This entry determines, by rev-vdW-DF2 calculations in VASP, the share of In replaced by Ga at which InSe (P-6m2) attains a volume per atom of 27.246 Å³ within 0.200 Å³. The available settings are limited to 0, 12.5, 50, 87.5 and 100 %. No other settings can be run.

The run at 0 % comes first and gives 29.870 Å³. I began at an extreme setting, and the value came out too high. That leaves the settings on a single side, and of these I take 50 % next. The result is 27.270 Å³. This is within the tolerance, so I stop here.